Finding the strain along [001] under uniaxial stress that gives Al2Ga2GeO8 (Cm) a desired minimum direct gap

For Al2Ga2GeO8 (Cm), the strain along [001] under uniaxial stress is sought at which its minimum direct gap comes to 2.89 eV, within 0.01 eV, by means of PBE calculations performed with CP2K 2026.2. The calculations start from crystal structures that had already been relaxed with PBEsol. Calculations are available only at -2, -1, 0, +1 and +2 %, so the answer can be given only in terms of these settings.

Starting at -1 %, the first run returns 3.01 eV. The value lies above the target, but one run alone cannot show which way to go, and a second run at -2 % therefore follows. It gives 3.04 eV. A linear estimate from the two latest runs gives about +3.0 % for the target, and the nearest available setting, +2 %, produces 2.90 eV. The result is thus within the tolerance, which concludes the search after three runs.

All of the calculations mentioned in this section are gathered in the following table, which preserves the order in which they were made.

```
strain (%)  minimum direct gap (eV)
-1                             3.01
-2                             3.04
2                              2.90
```